The search covers 14 crystals of three elements, looking for a formation energy of -0.320 eV/atom within 0.080 eV/atom. I calculated the formation energy for one candidate at a time, with PBEsol in the unnamed code.

Here is the mean nearest-neighbour distance of each candidate, taken from earlier calculations:

```
candidate  structure  mean nearest-neighbour distance (Å)
TiTaSi4         Amm2                                 2.50
InAgS2          P3m1                                 2.45
Li3PS4         I-42m                                 2.19
Hf3Si3N8          R3                                 1.80
Sb4Te5Se          Cm                                 2.96
MgGa2Se4         I-4                                 2.44
Al5Co2Pt3       Cmmm                                 2.51
Zr4HfS10        Immm                                 2.67
HfMoAs2         Imm2                                 2.57
TaBiO4          P2/c                                 2.01
TiCoTe4         P2/m                                 2.60
NbAsO4           P-1                                 1.82
MgSiO3           R-3                                 1.82
NiIrSi2       Pmc2_1                                 2.32
```

Earlier results for crystals of three elements show that those with a larger mean nearest-neighbour distance mostly have a higher formation energy. That gives a sensible way to choose which candidate to try.

1. I started with TiTaSi4, which gives -0.522 eV/atom.
2. The result is below the target. I therefore moved to a crystal with a larger mean nearest-neighbour distance, namely TiCoTe4 (2.60 Å), which gives -0.385 eV/atom.

This crystal is the answer, since its result is within the tolerance of the target.